# Finding the pressure that gives Al2O3 (R-3c) a chosen volume per atom

The question here is which pressure brings the volume per atom of Al2O3 (R-3c) to 8.05 Å³, with a tolerance of 0.02 Å³. The runs were done with rigid-ion Morse in LAMMPS. Keep in mind that runs can be done only at 0, 5, 10 and 15 GPa.

Our first run is at 0 GPa. It yields 8.34 Å³.

So far the result is too high, and pressure lowers the volume per atom. That points to 10 GPa as the next setting. It gives 8.06 Å³. The result lies within the tolerance, and the search is done after two runs.